Using VASP with HSE03, we calculate the minimum direct gap of one candidate at a time until one of the 10 crystals that contain tantalum comes within 0.060 eV of 2.334 eV. The structures used here had already been relaxed with another method, PBE. To guide the search we use the mean atomic mass, already known for each candidate and listed below.

| candidate | structure | mean atomic mass (u) |
|---|---|---|
| TaBiSe4 | I4_1/a | 117.64 |
| NaLiTa2O6 | R3 | 48.78 |
| LiTa2AgO6 | R3 | 57.27 |
| TaNbAl2N4O2 | P1 | 41.58 |
| LiTa2CuO6 | R3 | 52.84 |
| Ta4AgBiO12 | P-1 | 68.48 |
| Ba2ScTaO6 | P4/mmm | 59.66 |
| LiTa2AuO6 | R3 | 66.18 |
| TaNbO5 | Cmcm | 50.55 |
| KLiTa2O6 | R3 | 50.39 |

We can use what is known about crystals that contain tantalum. In earlier results, those with a higher mean atomic mass mostly had a smaller minimum direct gap, and we choose the next candidate accordingly. The first candidate is LiTa2CuO6, and its minimum direct gap comes out as 2.216 eV. We fell short, so next comes TaNbO5, whose mean atomic mass of 50.55 u is lower. Its result is 2.347 eV. This result agrees with 2.334 eV within the tolerance, and the search ends with this crystal after two runs.